The task is to find, among 13 crystals of space group R-3m that contain oxygen, a crystal whose volume per atom is 12.03 Å³, allowing a deviation of 0.40 Å³. We calculate the candidates one after another with PBEsol in Quantum ESPRESSO. We already know the mean atomic mass of all candidates. It is listed below.

```
candidate,mean atomic mass (u)
Al2CO,20.49
Cs2CdSe2O6,57.47
SrZr2Nb2Pb2O12,55.91
InOF,49.94
NaYO2,35.97
AlAuO2,63.99
NaCu3O2,40.94
AgAu3O2,121.80
B6O,11.55
TiOF,27.62
NaLiCo2O4,26.47
Na3AgO2,34.81
Zn2GaIn3O8,48.07
```

It helps to know a trend seen in earlier results for crystals of space group R-3m that contain oxygen: a higher mean atomic mass usually comes with a larger volume per atom. We rely on this trend when picking candidates.

For the first run we choose B6O, and obtain 7.29 Å³.

Since the value is too low, the next candidate should have a higher mean atomic mass. We take Zn2GaIn3O8 (48.07 u) and find 12.07 Å³.

Since the value lies within the tolerance, this is the crystal we set out to find. In total the search required two runs.